Calculations with PBEsol in VASP are carried out at several settings of pressure in order to determine where the lattice parameter a of ZrNi (Cmcm) reaches 3.155 Å, within 0.009 Å. Calculations are available only at the following settings: 0, 5, 10 and 15 GPa.

A first calculation is carried out at 0 GPa. It gives 3.266 Å. At this stage the result is too high. It is known that pressure usually shortens the lattice parameters. The search therefore moves to 5 GPa, where the calculated value is 3.223 Å.

A straight line through the last two runs reaches the target at about 12.9 GPa. The nearest available setting is 15 GPa, which gives 3.137 Å. Since the results at 5 GPa and 15 GPa bracket the target, a run at the intermediate setting 10 GPa follows, yielding 3.180 Å. The target of 3.155 Å lies between the results for 10 GPa and 15 GPa, which are neighbouring settings, but neither result is within the tolerance. The closer of the two is 15 GPa, with 3.137 Å. Linear interpolation between the two results places the target at about 12.9 GPa.